### Target Young's modulus within crystals of space group R3m

Among 10 crystals of space group R3m, the search looks for a Young's modulus of 214.76 GPa, within 9.00 GPa. Each candidate is calculated in turn with PET-MAD-S 1.6 in UPET.

Earlier calculations give the following mean nearest-neighbour distance for the candidates.

| candidate | mean nearest-neighbour distance (Å) |
|---|---|
| ZnCdTe2 | 2.695 |
| TiWSiC | 2.236 |
| In5As4N | 2.491 |
| Ti5W3C4 | 2.104 |
| AlB4P5 | 2.000 |
| Sc3AlInN5 | 2.201 |
| Zn5Te4Se | 2.587 |
| AlInTeC | 2.192 |
| Al4Sb3As | 2.594 |
| MoSiC2 | 1.922 |

Earlier results show a pattern for crystals of space group R3m. Those with a larger mean nearest-neighbour distance mostly have a lower Young's modulus, which guides the next pick.

1. For In5As4N, the first candidate, the result is 66.26 GPa.
2. Below the target. A smaller mean nearest-neighbour distance is tried with Ti5W3C4 (2.104 Å), which gives 166.99 GPa.
3. The result falls short, so the search moves to a smaller mean nearest-neighbour distance: AlB4P5 (2.000 Å) yields 256.16 GPa.

After three runs, the search stops without a result. The results so far and the rule behind the search put the mean nearest-neighbour distance of the wanted crystal between 2.000 Å and 2.104 Å. No untried candidate lies in that range. The closest result was AlB4P5, with 256.16 GPa.